Among 12 point defects in crystals that contain aluminium, I look for one whose substitution energy is 0.44 eV within 0.10 eV. Each candidate gets its own r2SCAN+rVV10 calculation in the unnamed code. For each candidate, the change in volume per atom from earlier calculations is:

```
candidate   crystal structure                      defect  change in volume (%)
Sr2NbAlO6               Fm-3m  Ga-doped, cell of 40 atoms                   1.0
AlNi                CsCl type  Hf-doped, cell of 32 atoms                   4.3
AlGa7Se5S3               P3m1  In-doped, cell of 48 atoms                   0.8
Al2WMo5                 P-4m2  Mn-doped, cell of 32 atoms                  -1.0
Al7Cu                    P2/m  Sn-doped, cell of 32 atoms                   2.0
Al5GaAs3P3               P3m1  Pb-doped, cell of 48 atoms                   1.4
Mn2Al                  I4/mmm  Mg-doped, cell of 27 atoms                   2.6
Al4TeSeS2                P3m1  Zn-doped, cell of 32 atoms                  -1.3
Al4CoNi3               P4/mmm  Fe-doped, cell of 64 atoms                   0.0
Al6Ni2CuPt               P3m1  Sn-doped, cell of 30 atoms                   1.7
Al4C3                    R-3m  As-doped, cell of 63 atoms                   2.6
AlIn3N4                 P-43m  Cd-doped, cell of 32 atoms                   2.8
```

Earlier results for point defects in crystals that contain aluminium show that those with a larger change in volume per atom mostly have a higher substitution energy. I use this to choose the next candidate. The first candidate is Pb-doped Al5GaAs3P3, with a substitution energy of 2.73 eV. The result is above the target. Next is Mn-doped Al2WMo5, with a smaller change in volume per atom of -1.0 %, which gives 0.73 eV. A linear estimate from the last two results gives a change in volume per atom of roughly -1.3 %. The closest remaining candidate is Zn-doped Al4TeSeS2 (-1.3 %), which yields 0.51 eV. This crystal meets the target, and I end the search.